The band gap of crystals that contain oxygen and the choice of a suitable crystal

Among 10 crystals that contain oxygen, one is sought whose band gap equals 1.41 eV within 0.20 eV. The candidates are calculated one after the other with GLLB-SC in GPAW. Prior to the calculations, each crystal structure had been relaxed with PBEsol.

For each candidate, the already known mean atomic mass is listed below.

| candidate | structure | mean atomic mass (u) |
|---|---|---|
| LiPb2BiO6 | R3 | 73 |
| TaAgO3 | cubic perovskite | 67 |
| HfTiGe2O8 | Immm | 42 |
| In2O3 | C2/c | 56 |
| ZnO | zinc blende | 41 |
| ZrSnPb2O6 | Pmm2 | 72 |
| SiGeO4 | C222_1 | 27 |
| Sr2TaGaO6 | I4/m | 52 |
| SiO2 | I-42d | 20 |
| ZrTi3O8 | I-42m | 30 |

Among crystals that contain oxygen, the band gap has in earlier results mostly fallen as the mean atomic mass rises, and the search is guided accordingly.

The first crystal calculated is ZrSnPb2O6, with a result of 4.27 eV. To lower the result, the search moves to a higher mean atomic mass: LiPb2BiO6, with 73 u, gives 1.45 eV. The result matches the target of 1.41 eV within the tolerance, so this crystal is the one looked for, found after two runs.